Finding the share of As replaced by P at which GaAs (zinc blende) reaches a target effective hole mass

The effective hole mass of GaAs (zinc blende) depends on the share of As replaced by P. Using PBEsol in VASP, we search for the setting that brings it to 0.071 mₑ, within 0.007 mₑ. The setup permits calculations at 0, 25, 50, 75 and 100 %, and no other values can be chosen.

Starting at 25 %, the value comes out as 0.106 mₑ. Too high so far. To find out which way the value moves, we try 50 % and obtain 0.142 mₑ. A straight line through the last two runs reaches the target at about 1 %. The nearest available setting is 0 %, which gives 0.066 mₑ. This agrees with the target of 0.071 mₑ within the tolerance, which concludes the search after three runs.